### Selecting from crystals of space group Pm by transverse speed of sound

Of 11 crystals of space group Pm, the aim was to identify one with a transverse speed of sound of 2.933 km/s, to within 0.090 km/s. The transverse speed of sound was obtained with MACE-MPA-0 in MACE 0.3.16, candidate by candidate. Each candidate's mean atomic mass was available in advance and is shown in the table below.

| candidate | mean atomic mass (u) |
|---|---|
| Hf2WMoO10 | 56.9 |
| MnZn2CdO4 | 45.3 |
| Ni2Pd4Ge2Sn | 89.7 |
| HfSiGeN4 | 47.9 |
| ZrHfTi2Si4 | 59.7 |
| In4SbAs2P | 95.2 |
| Si5PbN8 | 32.8 |
| Pt2Ru2Si3Ge | 93.6 |
| In4Te2SeS | 103.2 |
| Ni2Pt2Si3Ge | 83.1 |
| AlGa2InCu2O8 | 38.3 |

For crystals of space group Pm, a higher mean atomic mass had mostly coincided with a lower transverse speed of sound in earlier results, so candidates were selected with this in mind.

1. The first candidate was MnZn2CdO4, whose transverse speed of sound came out as 2.324 km/s.
2. As the result lay below the target, Si5PbN8 was taken next for its lower mean atomic mass of 32.8 u, and it gave 3.880 km/s.
3. Based on a linear estimate from the last two results, the target corresponded to a mean atomic mass of about 40.4 u. Next came AlGa2InCu2O8, the nearest remaining candidate (38.3 u), which gave 2.699 km/s.

The closest value obtained was 2.699 km/s, for AlGa2InCu2O8. The results up to that point, read together with the rule used to choose candidates, indicated that the wanted crystal would have a mean atomic mass between 32.8 u and 38.3 u. Because no remaining candidate had a mean atomic mass within that range, the search was concluded after three runs without a match.